The question here is at which pressure the volume per atom of RbLiMgF4 (P4/mmm) comes within 0.100 Å³ of 14.581 Å³. I answered it with PBEsol calculations in VASP 6.6.1. Calculations are possible at 0, 2, 4 and 8 GPa only, and at no other setting.

My first run was at 8 GPa, and the result is 12.805 Å³. The current value is too low. From physics, pressure lowers the volume per atom. The next setting is therefore 4 GPa, and there the value is 13.619 Å³. The linear estimate from the last two runs is about -0.7 GPa. I used 0 GPa, the nearest setting available, and it gives 14.877 Å³. With the target between the values at 0 GPa and 4 GPa, I chose 2 GPa for the next run. It gives 14.172 Å³. Neither 0 GPa nor 2 GPa gives a result within the tolerance, although 14.581 Å³ lies between the two, and no setting lies between them. I report 0 GPa as the closest, at 14.877 Å³. A straight line through both results meets 14.581 Å³ at about 0.8 GPa.